This part of the data set asks which of 12 crystals of three elements has a mean nearest-neighbour distance of 1.89 Å, within 0.03 Å. The mean nearest-neighbour distance is calculated for one candidate at a time with r2SCAN+SOC in the unnamed plane-wave code.

The table below lists the mean atomic mass of each candidate, which was known before the search began.

<table>
<tr><th>candidate</th><th>structure</th><th>mean atomic mass (u)</th></tr>
<tr><td>SiGeN2</td><td>I-42d</td><td>32</td></tr>
<tr><td>Nb4CN3</td><td>Fmm2</td><td>53</td></tr>
<tr><td>Ti3Zn2W</td><td>P4/mmm</td><td>76</td></tr>
<tr><td>Nb2AlC</td><td>R-3m</td><td>56</td></tr>
<tr><td>VRuSb</td><td>half-Heusler</td><td>91</td></tr>
<tr><td>TiSi2O6</td><td>C222</td><td>22</td></tr>
<tr><td>NbV2C</td><td>Cmcm</td><td>52</td></tr>
<tr><td>Sc2AlSi2</td><td>Immm</td><td>35</td></tr>
<tr><td>Cs2PtF6</td><td>Fm-3m</td><td>64</td></tr>
<tr><td>Ga3In2As5</td><td>C2</td><td>81</td></tr>
<tr><td>AlRu2W</td><td>Heusler</td><td>103</td></tr>
<tr><td>ZrTiC2</td><td>R-3m</td><td>41</td></tr>
</table>

The choice of candidates is guided by earlier results for crystals of three elements. In these, a higher mean atomic mass has mostly come with a larger mean nearest-neighbour distance. ZrTiC2 is calculated first, with a result of 2.24 Å. The last result is too high, so a crystal with a lower mean atomic mass is next: TiSi2O6, whose mean atomic mass is 22 u. It gives 1.64 Å. Drawing a straight line through the last two points gives a mean atomic mass of roughly 30 u for the target, and the nearest remaining candidate, SiGeN2 (32 u), yields 1.90 Å. This crystal meets the target of 1.89 Å, which ends the search.